This section searches 14 crystals that contain arsenic for one with a volume per atom of 25.6 Å³, to within 0.4 Å³. Candidates are calculated one at a time with MS2 in GPAW.

The following table gives the mean atomic mass of each candidate, which is known beforehand.

| candidate | mean atomic mass (u) |
|---|---|
| Rh2As (antifluorite) | 93.58 |
| AlB2AsP2 (P3m1) | 30.91 |
| In2AgAsSe2 (I-4m2) | 95.06 |
| Al2GaAsP2 (P3m1) | 43.43 |
| Ga3As2P (P3m1) | 65.00 |
| Al2GaAs3 (P3m1) | 58.08 |
| Al2GaAs2P (Imm2) | 50.75 |
| BAs (wurtzite) | 42.87 |
| GaIn2As2P (Imm2) | 80.03 |
| Al5GaAs6 (P31m) | 54.51 |
| Al3AsP2 (P3m1) | 36.30 |
| Mg2Ge2SbAs2P (C2) | 62.06 |
| AlAs (zinc blende) | 50.95 |
| AlAs (wurtzite) | 50.95 |

The choice was guided by a trend seen in earlier results for crystals that contain arsenic, namely that a higher mean atomic mass mostly comes with a larger volume per atom. The search begins with AlAs (wurtzite), for which the calculation gives 23.0 Å³. With the result too low, Mg2Ge2SbAs2P is chosen next for its higher mean atomic mass of 62.06 u. It gives 25.4 Å³. This crystal is therefore the one that was sought, found after two runs.